The aim is to find, among 11 crystals that contain selenium, one with a density of 5.121 g/cm³ (tolerance 0.080 g/cm³). Candidates are calculated one by one using PBEsol+D3(BJ) in SIESTA 5.4.2.

For reference, the mean atomic mass of every candidate is given below.

| candidate | mean atomic mass (u) |
|---|---|
| Bi4AsTe3SeBr (Cm) | 145.25 |
| GaHgSbSe (R3m) | 117.76 |
| Cd3HgSe2S2 (Pmm2) | 94.99 |
| In4TeSe2S (Pm) | 97.11 |
| ZnCdSe2 (R3m) | 83.93 |
| Cd4TeSeS2 (Cm) | 90.04 |
| Cu2Se (Pn-3m) | 68.69 |
| Zn2SeS (F-43m) | 60.45 |
| Zn4Te2SeS (P-42m) | 78.47 |
| Ga2TeSe (P-3m1) | 86.50 |
| Zn2Cu4GeSnSe8 (C2) | 75.50 |

The choice was guided by earlier results for crystals that contain selenium: where the mean atomic mass is higher, the density is mostly higher as well.

1. Starting with GaHgSbSe, the calculated density is 7.073 g/cm³.
2. To bring the value down, a candidate with a lower mean atomic mass is needed. Cu2Se, whose mean atomic mass is 68.69 u, gives 5.086 g/cm³.

That matches 5.121 g/cm³ closely enough, so the search stops after two runs.